For K4TaInCl12 (R-3m), we look for the biaxial strain in the (0001) plane that brings the band gap to 1.44 eV, allowing a deviation of 0.02 eV, and we do so by running PBEsol calculations in VASP 6.6.1. The calculations, however, can be carried out only at -3, -1.5, 0, +1.5 and +3 %, so any answer has to come from among these settings.

Starting at +3 %, we obtain 1.84 eV.

A value that is too high at an end of the range tells us which way to go, since settings exist on one side only. The next step is +1.5 %, and this run gives 1.77 eV.

That step moved the right way yet fell short, so the next run is at 0 %, further along, and it yields 1.69 eV.

If we draw a straight line through the last two results, it meets the target at roughly -4.7 %. We therefore run at -3 %, the closest setting available, and obtain 1.44 eV.

That falls within the tolerance, so no further runs are needed, and the search is complete after four runs.